The question here concerns AlGa2AsP2 (P3m1): what pressure brings its mean nearest-neighbour distance to 2.339 Å, give or take 0.002 Å? Calculations with PBEsol, carried out in Quantum ESPRESSO 7.5, provide the answer. The settings available for the runs are limited to 0, 2, 4 and 6 GPa.

Starting at 2 GPa, we obtain 2.355 Å. The result up to this point is too high. It is known that pressure usually brings the atoms closer together, so the setting has to be shifted accordingly, and with 6 GPa the calculation gives 2.324 Å. If the last two results are joined by a straight line, the target falls at about 4.1 GPa. The closest setting on offer is 4 GPa, which gives 2.339 Å. The result is close enough to the target value of 2.339 Å to fall within the tolerance, and the search is complete after three runs.